At which biaxial strain in the (001) plane does the band gap of Zr3GeO8 (I-42m) reach 7.07 eV, within 0.02 eV? This is answered with GLLB-SC calculations in GPAW 26.7.0. Structures used here come from an earlier relaxation with PBEsol. The accessible settings are limited to 0, +0.8, +1.6 and +2.4 %, and no intermediate values can be run.

At 0 %, the first run gives 7.15 eV.

With the first run at the end of the available range and its result too high, all remaining candidates lie on one side. +0.8 % is tried next and gives 7.08 eV.

This meets the target of 7.07 eV within the tolerance, and no further runs are needed after two runs.